The density of TaNbV2N4 (Pm) is calculated at several values of strain along [100] under uniaxial stress with PET-OMat-S in UPET, until it reaches 8.985 g/cm³ to within 0.007 g/cm³. Results can only be obtained for -1.5, -0.75, 0, +0.75 and +1.5 %.

Starting at 0 %, the result is 9.059 g/cm³.

At this stage the result is too high. It is known that stretching a crystal usually lowers its density, so the search moved to +1.5 %, which gave 8.990 g/cm³.

That is close enough to the target of 8.985 g/cm³, and the search stops after two runs.